In this search, the setting that changes is the biaxial strain in the (100) plane, and the goal is a density of 7.538 g/cm³ for HfTeSe (C2/m), within 0.020 g/cm³. All runs use r2SCAN+D3(BJ) in the unnamed plane-wave code. The calculations can only be carried out at a fixed set of settings, namely -1.5, -0.75, 0, +0.75 and +1.5 %.

The search opens at +0.75 %, with a result of 7.449 g/cm³.

With the current result too low, physics offers a clear hint: stretching a crystal usually lowers its density. Following that hint, the search moves to 0 %, which gives 7.534 g/cm³. This is close enough to the target of 7.538 g/cm³, so the search stops after two runs.